Search over biaxial strain in the (001) plane for a target in-plane stress in Sc4InB2N7 (Cm)

This section determines the biaxial strain in the (001) plane required for Sc4InB2N7 (Cm) to reach an in-plane stress of -1.077 GPa within 0.200 GPa. All runs were performed in SevenNet at the SevenNet-0 level. Calculations are available only at -1, -0.5, +0.5 and +1 %.

The first run, at +0.5 %, gave 1.040 GPa.

Because more stretching needs more tensile stress, a result that is too high indicates on which side the next setting lies. -1 % was therefore run, giving -2.062 GPa.

A straight line through the last two runs reaches the target at about -0.52 %. The nearest available setting, -0.5 %, gave -1.033 GPa.

With this result inside the tolerance, the search was concluded after three runs.